The task is to find, among 13 crystals of four elements, one with a band gap of 4.33 eV, to within 0.10 eV. Each candidate is calculated separately with PBEsol in CP2K 2026.2. All structures were first relaxed with r2SCAN. Only then were the listed properties calculated, with a different method. Each candidate's mean atomic mass is known from the start and appears in the following table.

```
candidate,mean atomic mass (u)
LiInAuSn (F-43m),109.4
SrGaBO4 (Pnma),33.2
ZrHf2TiO8 (I-4),52.0
Sr2RuS2O2 (Imm2),53.2
BaMnSbF (P4/nmm),83.3
NaTi2BiO6 (Fm-3m),42.4
Li4ZrCO6 (C2),18.9
RbAuH2S2 (Pm),58.1
Zr2GeSnO8 (I-4),41.8
Ta2W3Si8Ge2 (Fmm2),85.6
CaCdSi2O6 (C2/c),30.5
TiW2MoO8 (Cm),53.3
HfNbV2N4 (P4/mmm),53.7
```

For crystals of four elements, previous results suggest a simple guide: where the mean atomic mass is higher, the band gap is mostly smaller. The candidates are picked with this in mind.

First calculated is CaCdSi2O6, and the result is 3.45 eV.

Because this is too low, we try Li4ZrCO6, which has a lower mean atomic mass (18.9 u), and obtain 4.34 eV.

This crystal meets the target of 4.33 eV, and the search stops after two runs.